**Finding the biaxial strain in the (111) plane that gives ZnS (zinc blende) a desired strain normal to the plane**

The question here is at which biaxial strain in the (111) plane the strain normal to the plane of ZnS (zinc blende) reaches −1.142 %, within 0.100 %. Calculations with Stillinger-Weber in LAMMPS are used to answer it. Calculations are available only at the following settings: -1, -0.5, +0.5 and +1 %.

A first calculation at +0.5 % yields −0.563 %.

With the result too high, we can rely on a simple physical fact: a crystal that is stretched in a plane usually gets thinner across it. The setting that this suggests next is +1 %, and it gives −1.129 %. This is within the tolerance, so the search ends here after two runs.